The question is which of 15 crystals that contain lanthanum has a band gap of 1.917 eV, within 0.100 eV. The band gap is calculated with PBEsol in GPAW 26.7.0, one candidate at a time. The crystal structures were relaxed beforehand with PBE, not with the method used for these values.

The mean atomic mass of each candidate, known in advance, is listed here.

<table>
<tr><th>candidate</th><th>mean atomic mass (u)</th></tr>
<tr><td>LaYGa2O6 (R32)</td><td>46</td></tr>
<tr><td>LaHf3Bi5 (P-62m)</td><td>191</td></tr>
<tr><td>LaCo2As2 (I4/mmm)</td><td>81</td></tr>
<tr><td>KLaPt2Sb2 (Pmm2)</td><td>135</td></tr>
<tr><td>La2AlRuO6 (R-3)</td><td>50</td></tr>
<tr><td>Li6LaYBi4 (P2/m)</td><td>92</td></tr>
<tr><td>LaYScAlO6 (R3)</td><td>40</td></tr>
<tr><td>LaYRu4Sb4 (C2/m)</td><td>112</td></tr>
<tr><td>La2AlFeO6 (P4/mmm)</td><td>46</td></tr>
<tr><td>KLaTi2O6 (Pmm2)</td><td>37</td></tr>
<tr><td>LaNbO4 (Cmmm)</td><td>49</td></tr>
<tr><td>LaCrO3 (R-3c)</td><td>48</td></tr>
<tr><td>LaIn2BO6 (R32)</td><td>48</td></tr>
<tr><td>LaTi2AgO6 (P4/mmm)</td><td>44</td></tr>
<tr><td>LaAlO3 (P3m1)</td><td>43</td></tr>
</table>

Among crystals that contain lanthanum, a higher mean atomic mass has mostly gone together with a smaller band gap in earlier results, and we can use that to pick candidates.

1. The first candidate is LaYScAlO6, and its band gap comes out at 4.448 eV.
2. Too high. A higher mean atomic mass should help, so LaYRu4Sb4 is next, with a mean atomic mass of 112 u, and it gives 0.000 eV.
3. The linear estimate through the last two runs is a mean atomic mass near 81 u. The best match left is LaCo2As2, with 81 u, giving 0.000 eV.
4. To bring the value up, the next candidate needs a lower mean atomic mass. That is LaTi2AgO6, with 44 u, which gives 1.802 eV.
5. A straight line through the last two results puts the target at a mean atomic mass of about 42 u. Of the remaining candidates, LaAlO3 comes nearest (43 u), and it gives 1.981 eV.

So this crystal is the one, found after five runs.